# Screening films with (100) faces for a given minimum direct gap

Which of 12 films with (100) faces has a minimum direct gap of 1.649 eV, within 0.080 eV? Candidates are calculated one at a time with PBE in VASP. The table below lists the mean nearest-neighbour distance of each candidate, taken from earlier calculations.

| candidate | crystal structure | film | mean nearest-neighbour distance (Å) |
|---|---|---|---|
| Zn4CdSe5(100) | I-4m2 | 8.2 Å | 2.46 |
| Al2O3(100) | C2/m | 17.4 Å | 1.80 |
| In3SbAs2(100) | Imm2 | 8.9 Å | 2.70 |
| MgSnO2(100) | P4/nmm | 9.3 Å | 2.06 |
| Zr2SiSnO8(100) | I-4m2 | 6.8 Å | 1.86 |
| In4SeS5(100) | C2 | 4.9 Å | 2.59 |
| Al3AsP2(100) | Pmn2_1 | 3.9 Å | 2.33 |
| Al3Ga2InSb6(100) | C2 | 20.0 Å | 2.70 |
| InAuAsCl(100) | Pmn2_1 | 6.1 Å | 2.46 |
| Al3SbAs2(100) | I-4m2 | 4.2 Å | 2.46 |
| Sr2MgWO6(100) | I4/m | 5.6 Å | 1.97 |
| Mg2Zn3O5(100) | C2/m | 10.2 Å | 2.08 |

Among films with (100) faces, a larger mean nearest-neighbour distance has mostly gone together with a smaller minimum direct gap in earlier results, and the choice was made accordingly.

Starting with Sr2MgWO6(100), the calculated minimum direct gap is 2.741 eV. Too high a value calls for a larger mean nearest-neighbour distance. The next candidate, Al3AsP2(100) with 2.33 Å, gives 2.311 eV. The value is above the target, and In4SeS5(100), with a larger mean nearest-neighbour distance of 2.59 Å, is tried next. It gives 0.882 eV. Too low a value calls for a smaller mean nearest-neighbour distance. The next candidate, Zn4CdSe5(100) with 2.46 Å, gives 1.614 eV. This is the crystal being searched for, and the search ends after four runs.